To find a crystal among 11 crystals of space group R-3m whose density equals 5.3 g/cm³ within 0.3 g/cm³, we calculated the density candidate by candidate using PBEsol+D4 in VASP.

The mean atomic mass of each candidate is already known and is listed in the following table.

```
candidate	mean atomic mass (u)
Bi2Se3	131
NaCrO2	27
PtTe	161
MoS2	53
Cu2IBr	83
CoO	37
As	75
Te	128
Bi	209
GeCN2	28
VWC2	65
```

Earlier results for crystals of space group R-3m link a higher mean atomic mass to a higher density in most cases, and this tendency served as a guide in choosing among them.

The search started with Bi, whose density comes out as 10.4 g/cm³.

The value exceeds the target, and we therefore selected As, whose mean atomic mass of 75 u is lower. Its calculation gives 6.2 g/cm³.

A straight line through the last two results puts the target at a mean atomic mass of about 46 u. Of the candidates left, MoS2 comes nearest, with 53 u. It gives 5.4 g/cm³.

Its value matches the target of 5.3 g/cm³ within the tolerance, so this is the crystal that was sought.